### Biaxial strain in the (110) plane and the in-plane stress of GaAs (zinc blende)

The aim is to find the biaxial strain in the (110) plane for which GaAs (zinc blende) has an in-plane stress of 1.8 GPa, to within 0.2 GPa. Calculations with PBE, carried out in VASP 6.6.1, serve this purpose. Only the settings -1.5, -0.75, +0.75 and +1.5 % are accessible to calculation.

At -0.75 %, the first run produces a value of -1.0 GPa. The result so far is too low. The relation that more stretching needs more tensile stress determines the side on which the search continues, and the calculation at +0.75 % yields 1.0 GPa.

A linear estimate based on the last two results places the target near +1.35 %. The run is therefore made at +1.5 %, the closest available setting, and yields 1.9 GPa. This agrees with the target within the tolerance, so no further calculation is required.